Selection of a crystal from crystals of space group Cm by its effective electron mass

Which of 9 crystals of space group Cm reaches an effective electron mass of 0.07 mₑ? A deviation of up to 0.01 mₑ is accepted. The candidates are calculated one after the other, using PBEsol in the unnamed plane-wave code. The following table gives the band gap of the candidates. These values come from earlier calculations.

```json
[
  {"candidate": "GaCd2AgSeS3", "band gap (eV)": 0.748},
  {"candidate": "YGa3N4", "band gap (eV)": 1.312},
  {"candidate": "Na4Mg4Sb3P", "band gap (eV)": 0.423},
  {"candidate": "ZnBe2CdSe4", "band gap (eV)": 1.824},
  {"candidate": "Cd2TeSe", "band gap (eV)": 0.319},
  {"candidate": "AlGa3SbAs2P", "band gap (eV)": 0.392},
  {"candidate": "Mg2Cd3Te3Se2", "band gap (eV)": 1.053},
  {"candidate": "NbIn2SbO8", "band gap (eV)": 1.882},
  {"candidate": "MgZn4CdO6", "band gap (eV)": 0.732}
]
```

For crystals of space group Cm, earlier results link the band gap to the effective electron mass. A larger band gap mostly means a larger effective electron mass. Candidates are chosen accordingly.

The first calculation is for NbIn2SbO8. The result is 0.37 mₑ.

Too high. The next pick is Cd2TeSe, whose band gap is smaller, at 0.319 eV. It gives 0.05 mₑ.

The last two results define a straight line. It reaches the target near a band gap of 0.417 eV. Na4Mg4Sb3P is the nearest candidate left, at 0.423 eV. It gives 0.10 mₑ.

A linear estimate from the last two results gives a band gap of about 0.361 eV. The closest remaining candidate is AlGa3SbAs2P, with 0.392 eV. Its result is 0.08 mₑ.

This is the crystal looked for. The search concludes.